Searching crystals of space group P-3m1 for a target density

Which of 13 crystals of space group P-3m1 has a density of 3.032 g/cm³, within 0.200 g/cm³? We calculated the density with WC in GPAW 26.7.0, one candidate at a time.

Below, the candidates are listed with their known mean atomic mass.

\begin{tabular}{lr}
\hline
candidate & mean atomic mass (u) \\
\hline
CuAgGe2 & 79.17 \\
Hg2SnS3 & 102.68 \\
SrAg2Se2 & 92.26 \\
CuAgSb2 & 103.73 \\
Hf4Al2CN & 99.24 \\
Sc3C2F & 29.65 \\
K2PtSi2 & 65.89 \\
Sc3C2Cl & 32.39 \\
YGa2N3 & 45.06 \\
Sc3C2I & 47.63 \\
CsAu3S2 & 131.32 \\
YIn2N3 & 60.09 \\
Sc3C2Br & 39.80 \\
\hline
\end{tabular}

The choice of candidates followed a trend from earlier results for crystals of space group P-3m1. In these, the mean atomic mass and the density mostly rise together.

For CsAu3S2, the first candidate, the density is 7.599 g/cm³. To lower the result, we chose K2PtSi2, whose mean atomic mass is lower (65.89 u). This gives 2.982 g/cm³. This crystal meets the target of 3.032 g/cm³, and the search ends.